This section follows a search for the thickness of a film with (0001) faces that brings the mean nearest-neighbour distance of Ru (hcp) to 2.600 Å, with a tolerance of 0.004 Å, based on PBE runs in Quantum ESPRESSO. Runs are available at 4.3, 8.6, 12.9 and 17.2 Å and at no other settings, which means the setting in question can only be one of these.

At 4.3 Å, the first value obtained is 2.525 Å.

With the first run placed at an extreme setting and its result too low, the remaining choices all lay on one side of it. The search therefore continued with 12.9 Å, and the result there was 2.612 Å.

With the target enclosed by the runs at 4.3 Å and 12.9 Å, the calculation is repeated at 8.6 Å, in between, yielding 2.602 Å.

The result is within the tolerance of the target, which concludes the search.